Finding the strain along [001] under uniaxial stress at which SiO2 (Fd-3m) reaches a target volume per atom

The volume per atom of SiO2 (Fd-3m) depends on the strain along [001] under uniaxial stress. Using PBE in GPAW 26.7.0, we search for the setting that brings it to 17.55 Å³, within 0.01 Å³. Each run must use one of the following settings: -2.4, -1.2, 0, +1.2 and +2.4 %.

A first calculation is made at 0 %. The result is 17.60 Å³. Because the current value is too high and stretching a crystal usually gives it more volume, the setting is moved accordingly. The run at -2.4 % gives 17.52 Å³. A linear estimate from the last two runs places the target near -1.5 %. We therefore run at -1.2 %, the closest setting available, and obtain 17.56 Å³. This result lies within the tolerance of the target, and the search ends here.